## Biaxial strain in its plane as a control parameter for the band gap of Ga2SeS (single layer)

The question is at which biaxial strain in its plane the band gap of Ga2SeS (single layer) reaches 2.02 eV, within 0.04 eV. We answer it with r2SCAN calculations in VASP 6.6.1. Structural relaxation was done beforehand, with PBE. Each run must use one of the settings 0, +1, +2 and +4 %. Other settings are not available.

At +1 %, the first calculation gives 2.26 eV. That is too high. With one run we cannot tell which way to go, so a second run is made at +2 %. It gives 2.03 eV. The result is within the tolerance, which completes the search. In total we made two runs.